**Which of the crystals of three elements has the wanted formation energy?**

Here we search among 13 crystals of three elements for one with a formation energy of −1.80 eV/atom, within 0.10 eV/atom. Each candidate is calculated in turn with LDA in VASP 6.6.1.

Earlier calculations provide the volume per atom of every candidate. We collect them in the following table.

```
candidate              volume per atom (Å³)
Ag2AuPd3 (Amm2)                      15.177
Al2CoNi (P4/mmm)                     11.206
Si3GeO8 (C2)                         13.876
HfMnN2 (P3m1)                        10.456
AlCu6Ir (R-3m)                       11.764
Hf4CN3 (Pm-3m)                       11.334
ScIn3C3 (P-6m2)                      17.019
ZrNiGe2 (Pmn2_1)                     15.611
NaAlGe (half-Heusler)                20.305
MgSiO3 (Pbcn)                        10.480
Hg3TeS2 (P3m1)                       27.599
AlIn2As3 (P3m1)                      25.732
HfTi3Si4 (Pmmm)                      14.548
```

Among crystals of three elements, a larger volume per atom has mostly gone together with a higher formation energy in earlier results. This helps us decide which candidate to try.

We start with MgSiO3, which gives −3.20 eV/atom. Since this falls short, the next candidate should have a larger volume per atom. We take ScIn3C3, with 17.019 Å³, and get 0.99 eV/atom. Drawing a straight line through the last two points, we expect the target at a volume per atom of roughly 12.665 Å³. AlCu6Ir, with 11.764 Å³, is nearest among those left. Its result is 0.01 eV/atom. Too high, so we move to a smaller volume per atom and try Al2CoNi (11.206 Å³). Its result is −0.69 eV/atom. The results so far and the rule that guided the search indicate that the crystal we are after should have a volume per atom between 10.480 Å³ and 11.206 Å³. None of the untried candidates falls in that range, so the search ends here without a match. The closest result was that of Al2CoNi, at −0.69 eV/atom.